We determine, with PBE in the unnamed plane-wave code, the strain along [100] under uniaxial stress at which Sc2InN3 (Immm) attains a volume per atom of 11.98 Å³ to within 0.02 Å³. Calculations are available only at -3.6, -2.4, -1.2 and 0 %.

Starting at 0 % gives 12.01 Å³. The current value is too high, and stretching a crystal usually gives it more volume. The search therefore moves to -1.2 %, with 11.92 Å³. No available setting reaches the target of 11.98 Å³ within tolerance. The results for the neighbours -1.2 % and 0 % lie on either side, with 0 % closest at 12.01 Å³. A straight line between them meets the target at about -0.4 %.